A net spin moment per atom of 1.02 μB, with a tolerance of 0.04 μB, is to be found among 12 crystals that contain tin. Each candidate is calculated separately with PBE+U in VASP 6.6.1. Earlier calculations provide volume per atom for all candidates, as summarised below.

```
candidate     structure  volume per atom (Å³)
EuV6Sn6          P6/mmm                 19.10
MnAg2SnO4            Pc                 16.23
HfCr4Sn5O15          Cm                 13.08
EuGe2SnP3        Pmc2_1                 23.82
MgMnSnO4           Imma                 12.47
VMn3Sn2O8          C2/m                 13.05
Cs4MnSn2O7          P-1                 26.18
Gd2Co3Sn5          Ibam                 20.68
MnCrSnO4     P2_12_12_1                 13.60
Cs2CoSnO3          Pnma                 26.58
Li2Mn2SnO6         Cmce                 11.69
Sr2VSn2O6          Cmce                 16.18
```

Earlier results for crystals that contain tin indicate that those with a larger volume per atom mostly have a larger net spin moment per atom, and the choice was guided by this.

1. For MgMnSnO4, taken as the first candidate, 0.00 μB is obtained.
2. To bring the result up, EuGe2SnP3 was tried, having a larger volume per atom of 23.82 Å³. It gives 1.02 μB.

With the target of 1.02 μB matched within tolerance, the search ends at this crystal after two runs.